Problem: at which biaxial strain in the (001) plane does the minimum direct gap of Mg2As2O7 (C2/m) reach 3.14 eV, within 0.01 eV? Calculations with PBE in VASP answer this. The setting must be one of -2, -1, 0, +1 and +2 %, as no other runs are possible.

At 0 %, the first run gives 3.05 eV.

Since the value is too low and a single run gives no direction, a second run follows at +2 %, with 2.96 eV.

The straight line through the last two points meets the target near -2.0 %. Next, then, is -2 %, with 3.14 eV.

This is within the tolerance, so the search ends here.

Listed below, in order of execution, are the runs described so far.

```
strain (%)  minimum direct gap (eV)
0                              3.05
2                              2.96
-2                             3.14
```